### Finding the biaxial strain in the (001) plane that gives CsO2 (I4/mmm) a desired density

Here the question is at which biaxial strain in the (001) plane the density of CsO2 (I4/mmm) comes to 4.30 g/cm³ (within 0.01 g/cm³). Calculations with PET-OMAD-S in UPET 0.3.1 provide the answer. Runs are available at -3.6, -2.4, -1.2 and 0 % and at no other settings.

Beginning at -1.2 %, we find 4.21 g/cm³. The value so far is too low. Since stretching a crystal usually lowers its density, the next run moved to -2.4 %, which gave 4.30 g/cm³. This is within the tolerance of the target value, so the search ends here after two runs.